## Screening of crystals that contain copper for a given density

This section searches 10 crystals that contain copper for a density of 10.59 g/cm³ ± 0.20 g/cm³. Calculations use vdW-DF-C09 in SIESTA 5.4.2, one candidate at a time. Mean atomic mass of the candidates, known in advance:

```json
[
  {"candidate": "CuRu", "structure": "Cmmm", "mean atomic mass (u)": 82.31},
  {"candidate": "Cu3Se2", "structure": "P-42_1m", "mean atomic mass (u)": 69.72},
  {"candidate": "InCu2", "structure": "P6_3/mmc", "mean atomic mass (u)": 80.64},
  {"candidate": "CoNi2Cu3P3", "structure": "Amm2", "mean atomic mass (u)": 51.10},
  {"candidate": "Nb3AlCuMo3", "structure": "Pmm2", "mean atomic mass (u)": 82.14},
  {"candidate": "ZnCu3O4", "structure": "Pm-3m", "mean atomic mass (u)": 40.00},
  {"candidate": "Al4CuRh", "structure": "Cmmm", "mean atomic mass (u)": 45.73},
  {"candidate": "In2Cu2SeS3", "structure": "C2", "mean atomic mass (u)": 66.49},
  {"candidate": "NbCuO3", "structure": "R-3c", "mean atomic mass (u)": 40.89},
  {"candidate": "AlCu", "structure": "Cmmm", "mean atomic mass (u)": 45.26}
]
```

The choice of the next candidate follows a trend seen in earlier results for crystals that contain copper: a higher mean atomic mass mostly comes with a higher density. First calculated: Nb3AlCuMo3, with a density of 8.70 g/cm³. Since the value is below the target, CuRu is chosen for its higher mean atomic mass (82.31 u). Result: 10.62 g/cm³. Search complete: this crystal meets 10.59 g/cm³.